Which biaxial strain in the (10-10) plane gives Ag5Ge2 (R-3m) a strain normal to the plane of -0.747 %? We accept results within 0.200 %. The calculations use UPET with PET-OMat-S. Only a fixed set of settings can be used. These are -1, -0.5, +0.5 and +1 %.

The first run, at -0.5 %, gives 0.820 %.

So far the result is too high. Because a crystal that is stretched in a plane usually gets thinner across it, the next setting is +0.5 %. It gives -0.753 %.

This meets the target. The search is over after two runs.

By interpolation, the setting for exactly -0.747 % is about +0.496 %.